The goal here is to find, among 14 crystals that contain germanium, a crystal with a band gap of 6.82 eV, within 0.20 eV. Each candidate is calculated separately with PBE0@PBE in GPAW 26.7.0. Note the two steps: the structures were relaxed with PBE, and the properties were calculated afterwards with a different method.

The following table shows the known mean atomic mass of each candidate.

```
candidate,structure,mean atomic mass (u)
GeSnO4,Pmmm,43
GeSnO3,cubic perovskite,48
GeSn2C3N8,Pm,33
Lu2Ge2O5,P-3m1,64
SiGe,C2/c,50
Ge3N4,Fd-3m,39
Hf3Ge3N8,R3,62
SiGeN2O,Cm,29
Ge2SnS3,Cm,60
ZnGeO2,R-3m,43
Sr2HfGeO6,Fm-3m,52
SiGeO4,P6_3,27
Ge2BiSbTe5,Cm,124
HfGeO4,P-4m2,53
```

For crystals that contain germanium, a higher mean atomic mass has mostly gone together with a smaller band gap in earlier results, and this helps us decide which candidate to try. We begin with HfGeO4. Its band gap comes out as 3.10 eV. The value falls short of the target, so we go to a lower mean atomic mass. For SiGeO4 (mean atomic mass 27 u), the result is 6.88 eV. The search ends here, as this crystal matches what we were looking for.